The question addressed here is at which pressure the volume per atom of ZnCu (CsCl type) reaches 12.568 Å³, within 0.050 Å³, and calculations with Quantum ESPRESSO at the PBE level are used to answer it. Calculations are available only at 0, 2.5, 5, 7.5 and 10 GPa, so the answer has to be drawn from these settings.

The opening run is made at 0 GPa and returns 12.957 Å³. The result so far was too high, and since pressure lowers the volume per atom, the next run used 2.5 GPa, which gave 12.700 Å³.

Since the change so far is in the right sense but too small, the calculation is repeated further along at 5 GPa and yields 12.474 Å³. The search ended without a suitable setting. The target of 12.568 Å³ lies between the results for 2.5 GPa and 5 GPa, which are neighbours among the available settings, but neither falls within the tolerance. The closer of the two is 5 GPa, with 12.474 Å³, and a straight line between the two results reaches the target at about 4.0 GPa.